The aim is to find the biaxial strain in the (0001) plane at which CaLiGaAs2 (P3m1) has a density of 4.40 g/cm³, within 0.01 g/cm³. Method: PBEsol in VASP. The available settings are -3.6, -2.4, -1.2 and 0 %, and no others can be run.

A run at 0 % yields 4.25 g/cm³. The current value is too low. It is known that stretching a crystal usually lowers its density. This points to -1.2 %, and the run there gives 4.32 g/cm³.

By a straight line through the last two points, the target lies at about -2.6 %. -2.4 % is the nearest setting and gives 4.40 g/cm³. Close enough to the target. Search finished after three runs.